The aim was to find the thickness of a film with (001) faces at which the work function of NbC (rock salt) came to 3.674 eV, within 0.020 eV. The runs used PBEsol in SIESTA 5.4.2. The calculations started from structures that had already been relaxed with PBE. Only a fixed set of settings was available for the simulations: 4.5, 6.7, 9 and 11.2 Å.

The search began at 4.5 Å, which gave 3.230 eV. The first run had used the setting at one end of the range, and its value came out too low. That left only settings on one side, so the next run used 9 Å, which gave 3.540 eV. The result moved toward the target without reaching it, so the search continued to 11.2 Å, which gave 3.661 eV. This matched 3.674 eV closely enough, and the search was complete.

The table below lists every run described above, in the order in which it was made.

```
thickness (Å)  work function (eV)
4.5                         3.230
9                           3.540
11.2                        3.661
```